I need the strain along [001] under uniaxial stress at which Ga2CuPS2 (I-4m2) has a mean nearest-neighbour distance of 2.3345 Å, with a tolerance of 0.0008 Å. To find it I ran HSE06 calculations in the unnamed code at several settings. I can run the calculation at 0, +1.5, +3 and +4.5 % and at no other setting.

A first calculation at 0 % yields 2.3263 Å. Status: the value is too low. From physics, stretching a crystal usually moves its atoms apart. I therefore ran +3 % next, which returned 2.3330 Å.

Closer, but still short of the target. Going further, to +4.5 %, gives 2.3368 Å. No setting meets the target. The target of 2.3345 Å lies between the results for +3 % and +4.5 %, which are neighbours, but neither is within tolerance. The closest is +3 % with 2.3330 Å. A straight line between the two results reaches 2.3345 Å at about +3.6 %.

The complete run log, in order of execution, is as follows.

| strain (%) | mean nearest-neighbour distance (Å) |
|---|---|
| 0 | 2.3263 |
| 3 | 2.3330 |
| 4.5 | 2.3368 |